# Finding the strain along [001] under uniaxial stress at which AlGa2As2P (Imm2) reaches a given minimum direct gap

Here it is shown how the strain along [001] under uniaxial stress can be found at which the minimum direct gap of AlGa2As2P (Imm2) equals 1.129 eV to within 0.010 eV. Each run is a calculation with PBE in Quantum ESPRESSO. Runs are restricted to a fixed set of settings, namely -1.2, 0, +1.2 and +2.4 %.

The first run is made at 0 %, and a value of 1.065 eV is obtained. This value is too low. From a single run it cannot be told in which direction to go, so a second run is made at -1.2 %. It gives 1.124 eV. The difference from the target, 1.129 eV, is now within the tolerance, so the search can be ended.